**Using the strain along [100] under uniaxial stress to reach a given uniaxial stress for Si2GeO6 (C2)**

We look for the strain along [100] under uniaxial stress that brings the uniaxial stress of Si2GeO6 (C2) to 0.88 GPa, with a tolerance of 0.09 GPa, using PBE calculations in GPAW. The set of available settings is limited to -1.5, -0.75, +0.75 and +1.5 %.

The first run, at +0.75 %, gives 0.48 GPa. At this stage the value is too low. We know that more stretching needs more tensile stress, so we move to +1.5 % and obtain 0.93 GPa. As this falls within the tolerance, we stop the search, having made two runs in total. If we interpolate between the runs, exactly 0.88 GPa corresponds to about +1.417 %.